The question to be answered is which of 16 crystals of space group Aem2 has a formation energy of −1.742 eV/atom, within 0.060 eV/atom. The formation energy is calculated for one candidate at a time with r2SCAN in VASP.

The table below lists the mean nearest-neighbour distance of the candidates, taken from earlier calculations.

```
candidate	mean nearest-neighbour distance (Å)
MgZnCdHgTe4	2.719
MgIn2SnAs4	2.611
Mg2AlAgS4	2.330
CdPbAs2	2.659
In2HgTe4	2.806
Ga2CuAgSe4	2.415
GaH3NF3	1.460
GaCd2AgO4	1.994
InAgS2	2.460
ZnCuAgSnTe4	2.621
Zn2GaAgS4	2.317
TiZnCu2Te4	2.573
AlGaIn2N4	1.964
CdCu2SnSe4	2.444
La2TeSO2	2.422
Al2Ga2SbAs2P	2.448
```

Earlier results for crystals of space group Aem2 show that those with a larger mean nearest-neighbour distance mostly have a higher formation energy. This is used to guide the choice of the next candidate.

The first candidate is CdCu2SnSe4, and its formation energy is found to be −0.384 eV/atom. Since the result exceeds the target, the next candidate should have a smaller mean nearest-neighbour distance. AlGaIn2N4 is chosen (1.964 Å), and −0.613 eV/atom is obtained. This is too high, so a crystal with a smaller mean nearest-neighbour distance is taken next: GaH3NF3, whose mean nearest-neighbour distance is 1.460 Å. It gives −1.720 eV/atom. The crystal sought has thus been found, after three runs.